The target is a substitution energy of 1.01 eV, within 0.05 eV. There are 9 arsenic-doped crystals to choose from. Each is calculated in turn with SevenNet-l3i5+D3(BJ) in SevenNet. For each candidate, earlier calculations provide the change in volume per atom. These values are given in the table.

| candidate | crystal structure | defect | change in volume (%) |
|---|---|---|---|
| ZrSnS4 | P-3m1 | As-doped, cell of 36 atoms | 0.226 |
| CuInS2 | P-4m2 | As-doped, cell of 32 atoms | 0.746 |
| Ga3InSeS3 | P3m1 | As-doped, cell of 32 atoms | 0.285 |
| GaIn3Se3S | P3m1 | As-doped, cell of 32 atoms | 1.092 |
| PtSn2S6 | P-3m1 | As-doped, cell of 36 atoms | 0.900 |
| BiSb3Te3Se3 | R3m | As-doped, cell of 30 atoms | -1.006 |
| Te | P3_121 | As-doped, cell of 27 atoms | -4.610 |
| Cd2TeSe | P3m1 | As-doped, cell of 36 atoms | -0.913 |
| ZnGa2S4 | P-42m | As-doped, cell of 28 atoms | 0.605 |

We choose candidates using a trend in earlier results for arsenic-doped crystals. In these, the substitution energy is mostly higher when the change in volume per atom is larger. We start with As-doped GaIn3Se3S, which gives 1.68 eV. This is too high, so the next candidate has a smaller change in volume per atom: As-doped Cd2TeSe, with -0.913 %. It gives 1.04 eV. This crystal is the one we looked for. The search ends here.